This search goes through 10 crystals of three elements one at a time, calculating the volume per atom with PET-OMat-S in UPET, until one reaches 11.93 Å³ within 0.80 Å³. The mean atomic mass of every candidate is already known and is listed below.

| candidate | mean atomic mass (u) |
|---|---|
| NaCuAs (P6_3/mmc) | 53.8 |
| Zn2CdSe3 (I2_12_12_1) | 80.0 |
| Al4InSb5 (Imm2) | 83.2 |
| CuBiTe2 (P3m1) | 131.9 |
| TlIr2Si2 (P-3m1) | 129.0 |
| SrRu2As2 (I4/mmm) | 87.9 |
| CaCo2S4 (spinel) | 40.9 |
| ZrSiC2 (Cm) | 35.8 |
| MnInCu2 (Heusler) | 74.2 |
| ZrNbN2 (P-3m1) | 53.0 |

Among crystals of three elements, a higher mean atomic mass has mostly gone with a larger volume per atom in earlier results. The search uses this as a guide.

A first run on Zn2CdSe3 returns a volume per atom of 22.93 Å³. Since that is too high, ZrSiC2 is run next for its lower mean atomic mass (35.8 u). It gives 12.29 Å³. That is the one. Two runs in all.